This report covers a search among 12 crystals of three elements for a transverse speed of sound of 3.43 km/s within 0.08 km/s. Each candidate is calculated separately with PET-OMat-S in UPET.

Table of volumes per atom for all candidates, taken from earlier calculations:

```
candidate  structure  volume per atom (Å³)
Al2AuPt       P2_1/c                16.835
V3Bi3N8           Pm                16.344
Ga4InN5         Immm                10.487
Zn4TeSe3       Pm-3m                20.752
MoSiC2          P3m1                11.578
AuRuGe2       Pmn2_1                16.915
In2Ni3Sn2       C2/m                18.192
Mn2PdPt         Pmmm                15.103
MgScB4          Immm                 9.832
TiNiGe2       Pmn2_1                14.950
MgZnSe2       Pmc2_1                25.302
RbKSr6         P-6m2                59.586
```

The choice of candidates follows a trend seen earlier for crystals of three elements. Where the volume per atom is larger, the transverse speed of sound is mostly lower.

1. The first candidate is V3Bi3N8. Its transverse speed of sound comes out as 1.82 km/s.
2. This is too low, so a crystal with a smaller volume per atom is next: MgScB4, with 9.832 Å³. It gives 7.23 km/s.
3. The last two results, joined by a straight line, point to a volume per atom of roughly 14.406 Å³. Next: TiNiGe2 (14.950 Å³), result 2.16 km/s.
4. Below target. The next candidate, Ga4InN5, has a smaller volume per atom of 10.487 Å³ and returns 3.81 km/s.
5. Linear estimate from the last two points: volume per atom about 11.515 Å³. The closest remaining candidate is MoSiC2, at 11.578 Å³, which yields 3.40 km/s.

The value agrees with 3.43 km/s within tolerance, which identifies this crystal as the one being searched for.